The task in this exercise is to find the strain along [11-20] under uniaxial stress that brings the density of ZnS (P6_3mc) to 4.259 g/cm³, to within 0.005 g/cm³, using PBEsol as implemented in VASP. Calculations are available only at the following settings: -3, -1.5, 0, +1.5 and +3 %.

A first calculation at +3 % returns 4.158 g/cm³. Recall that stretching a crystal usually lowers its density. The value so far being too low, the next run takes 0 %, and the result is 4.205 g/cm³.

The linear estimate from the last two runs is about -3.4 %. Taking the nearest setting, -3 %, we find 4.260 g/cm³. Since this result is within the tolerance of the target, no further run is needed.